## Finding the biaxial strain in the (001) plane that gives GaAlN2 (P4/mmm) a chosen minimum optical phonon frequency

This section determines the biaxial strain in the (001) plane that brings the minimum optical phonon frequency of GaAlN2 (P4/mmm) to 218 cm⁻¹ within 1 cm⁻¹. The calculations use PBEsol in Quantum ESPRESSO. The setting must come from the list -1.6, -0.8, 0, +0.8 and +1.6 %, as these are the only values at which a run is possible.

The first run, at 0 %, gives 225 cm⁻¹. This value is too high, and one run does not tell us which way to go, so we add a second run at −0.8 %. It gives 230 cm⁻¹. From a linear estimate through the last two points, the target lies at about +1.12 %. At +0.8 %, the closest available setting, the calculation gives 217 cm⁻¹. The result is close enough to the target of 218 cm⁻¹, so no further run is needed.